For SrZrO3 (cubic perovskite) I look for the pressure at which the volume per atom comes to 14.19 Å³, within 0.03 Å³, using rigid-ion Morse calculations in LAMMPS 22 Jul 2025. For this question I work with the settings 0, 2.5, 5 and 7.5 GPa only, because those are the ones at which a run can be done.

I begin at 0 GPa, which gives 14.38 Å³. The current result is too high. I use the fact that pressure lowers the volume per atom, so 2.5 GPa is the natural next step. It gives 14.19 Å³. This is near enough to 14.19 Å³, and the search is finished.